Goal: a lattice parameter c of 13.502 Å for Al2GaInO6 (R3), within 0.008 Å, by choosing the pressure. Method: PET-OMat-S, run in UPET 0.3.1. Only the settings 0, 2, 4 and 6 GPa are open to us.

We begin at 0 GPa. The result is 13.564 Å. At this point the value is too high. A known fact helps here: pressure usually shortens the lattice parameters. It points the search toward 4 GPa. The value for 4 GPa is 13.452 Å.

A linear estimate from the last two runs points to about 2.2 GPa. The closest setting we can use is 2 GPa. The result there is 13.507 Å. The result is close enough to 13.502 Å. The search is complete after three runs.